### Setting the biaxial strain in the (001) plane to obtain a target band gap for HfO2 (P2_1/c)

The task is to find the biaxial strain in the (001) plane at which HfO2 (P2_1/c) has a band gap of 4.74 eV, to within 0.01 eV, using calculations with r2SCAN in VASP 6.6.1. The set of possible settings is fixed: runs can be made at -2.25, -1.5, -0.75 and 0 %, but not at any other value.

A first run at 0 % gives a value of 4.59 eV.

Run one took an extreme setting and fell short. Settings on one side are all that is left. Trying −0.75 % gives 4.62 eV.

The direction was right, the distance too small. Going on to −1.5 %, we get 4.67 eV.

Fitting a straight line through the last two runs, we expect the target at about −2.55 %, so the next run is at −2.25 %, the nearest possible setting. It gives 4.74 eV.

Since the value now falls within the tolerance, no further runs are needed, and the search finishes after four runs.